This section determines the pressure for which Ga2Pt (antifluorite) has a volume per atom of 17.049 Å³, with a tolerance of 0.030 Å³. The calculations were done with the unnamed plane-wave code at the PBEsol level. Only the settings 0, 2, 4 and 6 GPa can be run.

Run 1 at 0 GPa gives 17.309 Å³. So far the value is too high. It is known that pressure lowers the volume per atom. The next setting is therefore 4 GPa, which gives 16.828 Å³. A straight line through the last two runs reaches the target at about 2.2 GPa. The nearest available setting is 2 GPa, which gives 17.059 Å³. This meets the target of 17.049 Å³ within the tolerance, and the search stops here.